Which of 11 crystals of space group Pm has a band gap of 0.485 eV, within 0.100 eV? We calculate the band gap for one candidate at a time, using RPBE in Quantum ESPRESSO 7.5. The atomic positions and cell shapes had already been relaxed with PBEsol. The present calculations start from those structures. The mean atomic mass of every candidate is known beforehand and is shown below.

```
candidate     mean atomic mass (u)
Rb2S3N2O3                    34.31
Mg2Zn2Te2SeS                 68.20
Cs2S3N2O3                    43.80
ZrNiPd2Ge4                   81.66
PdPt3Si4                    100.50
ZrHfTi2O8                    41.12
Ga3InAs2N2                   62.73
K2S3N2O3                     25.04
Tl2S3N2O3                    58.10
NiPt3Si4                     94.53
Si3Ge3N8                     29.59
```

A trend from earlier results guides the choice. Among crystals of space group Pm, those whose mean atomic mass is higher mostly have a band gap that is smaller. Our first calculation is for Ga3InAs2N2. The band gap is 0.000 eV. That is too low, so next we pick a crystal with a lower mean atomic mass: Tl2S3N2O3, at 58.10 u. It gives 0.510 eV. The result lies within the tolerance, so we have found the crystal we wanted after two runs.